This search looked for a crystal among 16 crystals of four elements whose maximum zone-centre phonon frequency without LO shift came to 797.78 cm⁻¹ within 9.00 cm⁻¹, calculating each candidate in turn with rigid-ion Morse in LAMMPS. The known values of mean atomic mass for the candidates were:

```
candidate   structure  mean atomic mass (u)
SrNiSi2O6        C2/c                  29.8
BaCaSn2O6      P4/mmm                  51.1
BaTiAl2O6         R32                  33.5
MgSi2GeO7          C2                  24.1
SrZrAl2O6        Imm2                  32.9
MgZnGeO4         Imma                  32.3
Zr2SiGeO8        Cmm2                  34.3
Mg2TiGeO6      P4/mmm                  26.5
ZrSi2SnO8        Immm                  32.8
TiSi2SnO8        Cmmm                  29.2
Zr2TiSiO8         I-4                  32.2
Ba3Ti2SnO9     P4/mmm                  51.4
Ca2ZrTiO6      P4/mmm                  31.5
BaFe2SnO6      P4/mmm                  46.4
BaCaSn2O6        Pmm2                  51.1
SrCaTi2O6       Fm-3m                  31.9
```

In earlier results for crystals of four elements, those with a higher mean atomic mass had mostly shown a lower maximum zone-centre phonon frequency without LO shift. The candidates were selected on this basis.

The first candidate, Ba3Ti2SnO9, gave a maximum zone-centre phonon frequency without LO shift of 704.92 cm⁻¹.

The value lay below the target. BaFe2SnO6, with a lower mean atomic mass of 46.4 u, was calculated next and gave 847.12 cm⁻¹.

This was too high, so a crystal with a higher mean atomic mass came next: BaCaSn2O6 (P4/mmm), with 51.1 u. It gave 789.65 cm⁻¹.

With this result, the crystal that had been sought was found after three runs.